The question is at which biaxial strain in the (001) plane the volume per atom of MoSiGe (P4/mmm) comes to 14.191 Å³, within 0.030 Å³. The runs use PBEsol in Quantum ESPRESSO. Runs are possible only at -0.75, 0, +0.75 and +1.5 %.

Run 1 is at 0 %. It gives 14.015 Å³. Result so far: too low. From physics, stretching a crystal usually gives it more volume. The search therefore continues with +1.5 %, which gives 14.354 Å³. A linear estimate from the last two runs gives about +0.78 %. The run is made at +0.75 %, the nearest setting. Result: 14.182 Å³. The target 14.191 Å³ is met within the tolerance. The search ends here.

Each run described above appears in the table, in the order in which it was made.

| strain (%) | volume per atom (Å³) |
|---|---|
| 0 | 14.015 |
| 1.5 | 14.354 |
| 0.75 | 14.182 |